Which of 12 crystals that contain tin has a longitudinal speed of sound of 5.2 km/s, within 0.1 km/s? We calculate the longitudinal speed of sound for one candidate at a time with PBEsol in GPAW 26.7.0. Each candidate's mean nearest-neighbour distance, taken from earlier calculations:

| candidate | mean nearest-neighbour distance (Å) |
|---|---|
| LiInSn (half-Heusler) | 2.887 |
| CdSnO3 (R32) | 2.107 |
| LiAlSn (half-Heusler) | 2.766 |
| SiSn (rock salt) | 2.787 |
| ScCuSn (half-Heusler) | 2.661 |
| SiGe4Sn (P3m1) | 2.466 |
| MgNi2Sn (Heusler) | 2.636 |
| ZrTi3Ni4Sn4 (P-43m) | 2.552 |
| Be2GeSnP4 (I-4) | 2.229 |
| ZnBeGeSnP4 (I-4) | 2.272 |
| SnPbSeS (R3m) | 2.921 |
| Pd3Sn (Cu3Au type) | 2.811 |

Earlier results on crystals that contain tin show mean nearest-neighbour distance and longitudinal speed of sound moving in opposite directions in most cases. So a larger mean nearest-neighbour distance points to a lower longitudinal speed of sound. Starting with ZnBeGeSnP4, we obtain 6.0 km/s. The result exceeds the target, so a larger mean nearest-neighbour distance is needed. ZrTi3Ni4Sn4 has 2.552 Å and gives 5.6 km/s. Assuming a straight line through the last two results, the target lies at a mean nearest-neighbour distance of about 2.832 Å. We pick Pd3Sn, whose mean nearest-neighbour distance of 2.811 Å is closest, and get 4.8 km/s. A linear estimate from the last two points gives a mean nearest-neighbour distance of about 2.681 Å. Of those left, ScCuSn comes nearest, with 2.661 Å. It gives 5.2 km/s. This is the crystal we looked for.